Screening crystals that contain boron by Young's modulus

Which of 14 crystals that contain boron has a Young's modulus of 478.92 GPa, to within 20.00 GPa? We calculate the Young's modulus one candidate at a time with MACE-MPA-0 in MACE. For each candidate the volume per atom is already known from earlier calculations:

\begin{tabular}{lrr}
\hline
candidate & structure & volume per atom (Å³) \\
\hline
VCrB4 & Pmma & 7.7 \\
MnFeB8 & P2/m & 7.1 \\
ZrFeBC & P4mm & 10.9 \\
Co21Pt2B6 & Fm-3m & 10.1 \\
Hf2BO & R-3m & 13.2 \\
TaVB4 & Pmma & 8.5 \\
Ta3Nb3B4C2 & P-3m1 & 11.9 \\
FeNiB & Ima2 & 8.9 \\
Mn6Zn2BN & P4/mmm & 11.5 \\
NbV2B2C & P-3m1 & 10.4 \\
LaSc2BO6 & R32 & 12.3 \\
Li3InB & Pm-3m & 16.3 \\
TaB2 & P6/mmm & 9.2 \\
Ta6WB7 & C2/m & 12.0 \\
\hline
\end{tabular}

The choice is guided by a trend seen in earlier results for crystals that contain boron: a larger volume per atom mostly means a lower Young's modulus.

We start with Mn6Zn2BN, which gives 195.12 GPa.

We need a higher value, so we choose VCrB4 with its smaller volume per atom of 7.7 Å³. It gives 490.75 GPa.

So this is the crystal that matches the target of 478.92 GPa, and the search ends.